We want the thickness of a film with (110) faces at which InN (zinc blende) has an ionisation energy of 5.332 eV, to within 0.010 eV, and we find it with PBE calculations in SIESTA. The structures themselves were not relaxed in these calculations. That step had been done earlier with PBEsol. Results can be obtained for 3.5, 7, 10.6 and 14.1 Å and nothing in between.

To begin with, a run at 14.1 Å gives 5.035 eV. The opening run sat at one end of the range of settings, and its value was too low. With only one direction left to explore, we move to 10.6 Å, which produces 5.069 eV. The step was in the right direction but too short, so we go on to 3.5 Å and get 5.325 eV. That does it. At 3.5 Å, the result of 5.325 eV meets the target of 5.332 eV, after three runs.